**Finding the biaxial strain in the (001) plane that gives ZrSnPb2O6 (Pmm2) a chosen in-plane stress**

For ZrSnPb2O6 (Pmm2) I look for the biaxial strain in the (001) plane at which the in-plane stress comes to -2.21 GPa, within 0.20 GPa, using PET-OMAD-S calculations in UPET 0.3.1. The runs I have available cover -1, -0.5, +0.5 and +1 % and nothing in between.

Starting at -0.5 %, I find -1.19 GPa.

Since the value is too high and more stretching needs more tensile stress, I shift to -1 %. The result there is -2.35 GPa.

That is within the tolerance, so I stop here.

An interpolation between the runs puts the exact value of -2.21 GPa at about -0.940 %.